# Screening films that contain aluminium by band gap

The question: which of 9 films that contain aluminium has a band gap of 4.822 eV, within 0.100 eV? We calculate the band gap with r2SCAN in VASP, one candidate at a time.

From earlier calculations we already know the mean nearest-neighbour distance of each candidate:

| candidate | crystal structure | film | mean nearest-neighbour distance (Å) |
|---|---|---|---|
| Al2PN(100) | P-4m2 | 5.3 Å | 2.016 |
| Al4Cu(110) | I4/mmm | 6.0 Å | 2.651 |
| Al3GaIn2As3P3(010) | Cm | 18.2 Å | 2.406 |
| NbAlO4(001) | C2/m | 18.5 Å | 1.858 |
| TiTaAl2C4(010) | C2/m | 6.2 Å | 2.053 |
| AlGa2As3(010) | Imm2 | 12.1 Å | 2.435 |
| ScAlN2(11-20) | P3m1 | 5.0 Å | 1.889 |
| Al2O3(11-20) | R3m | 6.0 Å | 1.772 |
| AlGa4Sb5(100) | Imm2 | 8.8 Å | 2.646 |

Among films that contain aluminium, a larger mean nearest-neighbour distance mostly goes with a smaller band gap, according to earlier results. That helps us pick the next candidate.

The first candidate is NbAlO4(001), and its band gap comes out as 3.663 eV.

Since the result is below the target, we pick Al2O3(11-20), with a smaller mean nearest-neighbour distance of 1.772 Å. Result: 4.826 eV.

That matches 4.822 eV within the tolerance, so this crystal is our answer.